The lattice parameter a of Al3B4N7 (Cm) should reach 7.3012 Å within 0.0020 Å. The pressure is varied to find the point. Method: r2SCAN+rVV10, program: VASP. The choice is limited to 0, 2, 4, 6 and 8 GPa. Runs at other settings are not possible.

Starting point: 8 GPa. Result: 7.2826 Å. The value so far is too low. It is known that pressure usually shortens the lattice parameters. So the next setting is 6 GPa. It gives 7.2915 Å. By a straight line through the last two results, the target lies near 3.8 GPa. 4 GPa is the closest setting available. It yields 7.3010 Å. This is close enough. The search is complete after three runs.